To identify the biaxial strain in the (001) plane giving a density of 7.957 g/cm³ (tolerance 0.010 g/cm³) for Ta2Mo2Te7Se (Pm), we performed rVV10 calculations in the unnamed code at several settings. Runs are available at 0, +0.75, +1.5 and +2.25 % and at no other settings.

A calculation at +1.5 % gives a value of 7.824 g/cm³. The current value is too low. As stretching a crystal usually lowers its density, the appropriate next setting is 0 %, and this yields 7.960 g/cm³. With the target of 7.957 g/cm³ now matched within the tolerance, the search ends after two runs.